A target band gap among crystals of space group Pm-3m that contain bromine

Among 14 crystals of space group Pm-3m that contain bromine, one with a band gap of 0.73 eV is sought, within 0.10 eV. The band gap comes from PBEsol runs in Quantum ESPRESSO, one candidate after the other.

Below is the formation energy for each candidate, as found in earlier calculations.

```
candidate  formation energy (eV/atom)
KLi3Br4                         -1.60
Li4I3Br                         -1.44
Rb4IBr3                         -1.80
K3AgBr4                         -1.42
RbAg3Br4                        -0.61
Na4I3Br                         -1.47
NaLi3Br4                        -1.65
Rb3NaBr4                        -1.78
Rb4I3Br                         -1.69
Rb4BrF3                         -2.32
Cs3LiBr4                        -1.70
Rb3AgBr4                        -1.38
Cs3RbBr4                        -1.90
Rb4BrCl3                        -1.96
```

Among crystals of space group Pm-3m that contain bromine, a higher formation energy has mostly gone with a smaller band gap in earlier results. The choice follows this trend.

First: Cs3LiBr4. Result: 3.48 eV.

Above the target. RbAg3Br4 has a higher formation energy, -0.61 eV/atom, and gives 0.67 eV.

The result lies within the tolerance, so this is the crystal being sought.